Lattice parameter c of Ga4Te3Se (P3m1) against share of Se replaced by S, aiming for a target value

For Ga4Te3Se (P3m1), at which share of Se replaced by S does the lattice parameter c come to 16.67 Å within 0.01 Å? This is settled by PET-MAD-S 1.6+D3(BJ) calculations in UPET. The set-up allows 0, 33.3, 66.7 and 100 % only, so any answer has to come from one of these.

A first calculation at 33.3 % comes out at 16.62 Å. That is too low, and one run does not show which way to go, so a second run is made at 100 %. It gives 16.50 Å.

A straight line through the last two runs reaches the target at about 6 %. The nearest setting available is 0 %, which gives 16.67 Å. That is within the tolerance of the target, so the search stops here after three runs.